## Volume per atom of Ti3NbO8 (Pmm2) as a function of biaxial strain in the (010) plane

At which biaxial strain in the (010) plane does the volume per atom of Ti3NbO8 (Pmm2) reach 17.124 Å³, within 0.040 Å³? This is determined by calculations with r2SCAN in VASP. No settings other than -2.4, -1.2, 0, +1.2 and +2.4 % were considered in the calculations.

The search is started at +1.2 %, where 17.662 Å³ is obtained. The next run used 0 %, which gave 17.474 Å³. This setting was chosen on the side indicated by physics, since stretching a crystal usually gives it more volume and the preceding value was too high.

A linear estimate through the last two results gives about -2.2 %. The closest available setting, -2.4 %, is used next and yields 17.108 Å³. This value lies within the tolerance, so the search was concluded after three runs.